At what share of Ni replaced by Ir does the lattice parameter a of NiSi2 (fluorite) come to 5.676 Å (within 0.010 Å)? To find out, we ran r2SCAN calculations in VASP 6.6.1. Runs can only be done at the following settings: 0, 25, 50, 75 and 100 %.

At 25 %, the first calculation gives 5.455 Å. That is too low, and from one run we cannot tell which way to go, so the second run is at 0 %. It gives 5.385 Å. The last step went the wrong way, so the next run is on the other side, at 75 %. It gives 5.604 Å. The last two runs, joined by a straight line, point to about 100 %. So we take 100 %, the closest available setting, which gives 5.677 Å. The target of 5.676 Å is met within the tolerance, and the search ends here.